Determination of the biaxial strain in the (001) plane at which SnPb3O4 (I4mm) attains a specified mean nearest-neighbour distance

For SnPb3O4 (I4mm), the biaxial strain in the (001) plane is to be found at which the mean nearest-neighbour distance equals 2.244 Å within 0.002 Å. Runs are made with rev-vdW-DF2 in VASP. The available settings are restricted to -2.4, -1.2, 0, +1.2 and +2.4 %.

The initial run is carried out at −1.2 % and gives 2.255 Å. Because stretching a crystal usually moves its atoms apart, a value that is too high indicates on which side the search should continue. Accordingly, −2.4 % is tried next, and 2.244 Å is obtained. The result agrees with the target, 2.244 Å, to within the tolerance. The search is therefore stopped.